At which biaxial strain in its plane does the mean nearest-neighbour distance of GaInSeS (single layer) reach 2.4597 Å, within 0.0010 Å? Answered by r2SCAN calculations in VASP 6.6.1. Choice of setting is restricted to -1, -0.5, 0, +0.5 and +1 %.

At −0.5 % the result is 2.4442 Å. The value is too low. Since stretching a crystal usually moves its atoms apart, the next setting is 0 %, which gives 2.4494 Å.

The last two points, joined by a straight line, give about +0.99 %. Closest available is +1 %, giving 2.4597 Å. The target of 2.4597 Å is met within tolerance, so the search stops here.